## GaB5P3N3 (P3m1): finding the right pressure for a target lattice parameter c

Here's the question. At what pressure does the lattice parameter c of GaB5P3N3 (P3m1) reach 17.31 Å, within 0.02 Å? We answer it with rev-vdW-DF2 calculations in VASP 6.6.1. The choices are 0, 1.5, 3 and 4.5 GPa. Those are the only settings we can run.

Start with 0 GPa. It comes out at 17.55 Å. Our value is too high. Because pressure usually shortens the lattice parameters, the next step is 1.5 GPa. It gives 17.42 Å. Draw a straight line through the last two runs. It hits the target at about 2.8 GPa. The nearest setting we can use is 3 GPa. There we get 17.31 Å. That is close enough to 17.31 Å. The search is done after three runs.